# Finding a match for a given formation energy in crystals that contain aluminium

There are 10 crystals that contain aluminium. We need one with a formation energy of -0.231 eV/atom within 0.050 eV/atom. Each candidate is run separately with PBEsol in Quantum ESPRESSO. The table lists the known mean atomic mass of each candidate.

| candidate | mean atomic mass (u) |
|---|---|
| AlIn3As4 (R3m) | 83.89 |
| AlW2N (P6_3/mmc) | 102.17 |
| Li2AlGaTe4 (I-4) | 77.62 |
| Al4Co (I4/m) | 33.37 |
| LaAlFe2O6 (R32) | 37.36 |
| AlNi2Ru (Heusler) | 61.36 |
| AlGaAsN (Pmm2) | 46.41 |
| AlGaInP3 (Pm) | 50.74 |
| Al6GaSb2As5 (R3m) | 60.70 |
| Sc2AlGaN4 (C2/m) | 30.33 |

Guide for the choice: among crystals that contain aluminium, a higher mean atomic mass has mostly come with a higher formation energy in earlier results. Run 1 is LaAlFe2O6. The formation energy comes out at -2.123 eV/atom. Too low. Next is a crystal with a higher mean atomic mass: AlW2N, at 102.17 u. It gives -0.122 eV/atom. The result is above target. We move to a lower mean atomic mass and pick AlIn3As4 (83.89 u). Result: -0.238 eV/atom. The target was -0.231 eV/atom. This crystal meets it, so the search stops.